## Finding the share of As replaced by P at which AlAs (zinc blende) reaches a target lattice parameter a

The aim is the share of As replaced by P that brings the lattice parameter a of AlAs (zinc blende) to 5.655 Å, within 0.010 Å. Calculations with RPBE in ABINIT answer this. Runs exist for 0, 25, 50, 75 and 100 % and for no other setting.

The first run, at 75 %, gives 5.597 Å. The result is below the target. To find the direction, a second run is made at 25 %, which gives 5.711 Å. From a straight line through the last two results, the target lies at about 50 %. We run at 50 %, the nearest setting available, and obtain 5.653 Å. This lies within tolerance, so the search stops after three runs.